Finding a crystal with a set density among crystals that contain tungsten

Which of 9 crystals that contain tungsten has a density of 7.71 g/cm³, within 0.30 g/cm³? The search answers this by calculating one candidate at a time with r2SCAN in GPAW. The candidates and their known mean atomic mass are listed below.

| candidate | structure | mean atomic mass (u) |
|---|---|---|
| WSnO5 | Cc | 54.6 |
| NbWSi4 | C2/m | 64.8 |
| CoRu2W | P4/mmm | 111.2 |
| TaWSi3Ge | Amm2 | 86.9 |
| NbWMo | P3m1 | 124.2 |
| VWO5 | I4mm | 45.0 |
| Rb2WCl6 | Fm-3m | 63.1 |
| VWN2 | Imm2 | 65.7 |
| TiW | CsCl type | 115.9 |

For crystals that contain tungsten, earlier results link mean atomic mass and density. A higher value of one mostly comes with a higher value of the other. The choice of candidates follows this.

Candidate 1 is Rb2WCl6, with a density of 3.85 g/cm³. The target is higher than this. A higher mean atomic mass is needed. TaWSi3Ge, with 86.9 u, yields 10.03 g/cm³. The value is above the target. The next candidate should have a lower mean atomic mass. VWN2 has 65.7 u, and it gives 11.61 g/cm³. The value for VWN2 moved away from the target. This shows that the mean atomic mass is only part of the picture. The search proceeds. We are above the target. We therefore move to a lower mean atomic mass. The candidate NbWSi4 has 64.8 u and gives 7.67 g/cm³. This is within the tolerance. This crystal is the one sought.